### A target formation energy among crystals of space group I4/mmm

We seek, among 13 crystals of space group I4/mmm, a crystal whose formation energy is -0.47 eV/atom, to within 0.04 eV/atom. Candidates are calculated one after another with PBEsol in the unnamed code.

For each candidate, the mean nearest-neighbour distance is already known from previous calculations. The table below shows these values.

| candidate | mean nearest-neighbour distance (Å) |
|---|---|
| V2Al | 2.55 |
| Ta8Cr | 2.76 |
| BaCu2S2 | 2.53 |
| Co2Ni5Pt | 2.50 |
| EuFe2As2 | 2.45 |
| CaNi2P2 | 2.40 |
| Ba2CuTeO6 | 2.13 |
| FePd4Pt3 | 2.73 |
| Ta2W3CN4 | 2.14 |
| Cu2Ir | 2.55 |
| InNi4Sn2Sb | 2.58 |
| LaC2 | 1.74 |
| SrCd4 | 2.95 |

Earlier results for crystals of space group I4/mmm show that those with a larger mean nearest-neighbour distance mostly have a higher formation energy. This trend guides the choice of the next candidate.

Starting with Ta8Cr, we obtain 0.03 eV/atom. Too high a result points to a crystal with a smaller mean nearest-neighbour distance. The choice is Co2Ni5Pt, with 2.50 Å. It yields -0.01 eV/atom. This is too high, so a crystal with a smaller mean nearest-neighbour distance comes next. It is Ta2W3CN4, with a mean nearest-neighbour distance of 2.14 Å, and it gives -0.47 eV/atom. The tolerance is satisfied. The search ends with this crystal.